### The ionisation energy of films with (001) faces and the selection of a candidate

Among 10 films with (001) faces, the aim is to find one with an ionisation energy of 4.7 eV, within 0.2 eV, calculating one candidate at a time with r2SCAN in VASP.

Values of the band gap, known from earlier calculations, are collected below for all candidates.

| candidate | crystal structure | film | band gap (eV) |
|---|---|---|---|
| ScNbO4(001) | P2/c | 7.6 Å | 3.186 |
| SiGe2(001) | C2/c | 9.7 Å, H-capped | 1.229 |
| La3SiI5(001) | P-1 | 9.1 Å | 0.686 |
| SnS2(001) | Fd-3m | 5.3 Å | 1.617 |
| NaIO4(001) | I4_1/a | 8.8 Å | 2.939 |
| SnTe(001) | rock salt | 9.4 Å | 0.442 |
| MgNiO2(001) | – | 8 Å, Ni at the surface | 0.699 |
| GeO2(001) | P4_12_12 | 9.0 Å | 2.721 |
| MgTe(001) | rock salt | 11.9 Å | 1.250 |
| BaBr2(001) | Pnma | 19.7 Å | 4.927 |

Earlier results for films with (001) faces show that those with a larger band gap mostly have a higher ionisation energy. This guides the choice among the candidates.

With GeO2(001) as the first candidate, the result is 8.3 eV. To bring the value down, the next candidate is SnTe(001), whose band gap is smaller at 0.442 eV. The result is 4.3 eV. Linear estimation from the last two results gives a band gap of about 0.670 eV. Of the remaining crystals, La3SiI5(001), at 0.686 eV, lies nearest, and it yields 4.0 eV. With La3SiI5(001), the result departs from the target rather than approaching it, so band gap does not account for everything. The search proceeds. To bring the value up, the next candidate is MgTe(001), whose band gap is larger at 1.250 eV. The result is 5.3 eV. Drawing a straight line through the last two results places the target near a band gap of 0.990 eV. The closest remaining candidate is SiGe2(001), with 1.229 eV, which yields 4.7 eV. The tolerance is satisfied, which identifies this crystal as the one the search was looking for.